**A search among crystals that contain tellurium for a chosen electronic permittivity**

PBEsol calculations in VASP, done one candidate at a time, are used to find which of 15 crystals that contain tellurium has an electronic permittivity within 0.20 of 3.95.

The minimum direct gap of each candidate is known from earlier calculations and is listed in the table below.

\begin{tabular}{lrr}
\hline
candidate & structure & minimum direct gap (eV) \\
\hline
KTeCN & Pbcm & 2.700 \\
ZnBeTe2 & P-4m2 & 1.964 \\
ZnPbTeSe & R3m & 1.317 \\
WTeO6 & R-3 & 2.382 \\
SnTeO4 & Cmmm & 1.743 \\
CsYTe2 & R-3m & 1.854 \\
MoTeO6 & P4mm & 1.354 \\
KPTeH2O3 & Cm & 3.009 \\
Ca2TeSe & R3m & 2.531 \\
CaZnTeSe & P3m1 & 1.434 \\
CaAgTeF & P4/nmm & 1.337 \\
MgZnTeSe & R3m & 1.523 \\
Cs2TeBr6 & Fm-3m & 2.187 \\
Mg4TeSe3 & P3m1 & 1.589 \\
Mg3Te2Se & Imm2 & 2.101 \\
\hline
\end{tabular}

For crystals that contain tellurium, earlier results suggest that the electronic permittivity is mostly lower where the minimum direct gap is larger. We use this as a guide.

1. CaZnTeSe is the first candidate. Its result is 6.27.
2. This is too high, so we move to a crystal with a larger minimum direct gap: Cs2TeBr6, with 2.187 eV. It gives 4.23.
3. A linear estimate from the last two results places the target near a minimum direct gap of 2.290 eV. The nearest remaining candidate is WTeO6 (2.382 eV), which yields 6.03.
4. With WTeO6, the result moved the wrong way. The rule of thumb is only a rough guide, and the minimum direct gap is not all that matters. We carry on. Because the last result is too high, the next choice is KPTeH2O3, a crystal with a larger minimum direct gap (3.009 eV). It gives 3.35.
5. We next take KTeCN, whose minimum direct gap of 2.700 eV is closest to the linear estimate of 2.869 eV from the last two results. It gives 3.82.

That is within the tolerance, so the search ends with this crystal.